**Which biaxial strain in the (110) plane gives Ti3NbN4 (I4/mmm) the mean nearest-neighbour distance we want**

Take Ti3NbN4 (I4/mmm). Which biaxial strain in the (110) plane gives it a mean nearest-neighbour distance of 2.1218 Å, to within 0.0010 Å? We'll find out by running PBE in GPAW. Runs are possible at -0.5, 0, +0.5 and +1 %. That's the full list.

At 0 %, the result is 2.1322 Å. That's our starting point. Right now we are too high. Here is the physics: stretching a crystal usually moves its atoms apart. That points to -0.5 %. The result is 2.1223 Å. This one is within the tolerance. So we are finished. It took two runs.